# Which pressure brings the lattice parameter a of Li2InSn (Heusler) to its target value

Our aim was to locate the pressure at which Li2InSn (Heusler) has a lattice parameter a of 6.49 Å, allowing a deviation of 0.01 Å, and we did this through a series of LDA calculations in SIESTA. The set of settings we were able to run comprises 0, 2, 4, 6 and 8 GPa and nothing else.

The first run, at 0 GPa, gave 6.65 Å. The value obtained so far was too high, and since pressure usually shortens the lattice parameters, the search moved to 4 GPa, which gave 6.48 Å.

That is close enough to the target of 6.49 Å, and no further runs were needed. An interpolation between the runs puts the setting for exactly 6.49 Å at roughly 3.76 GPa.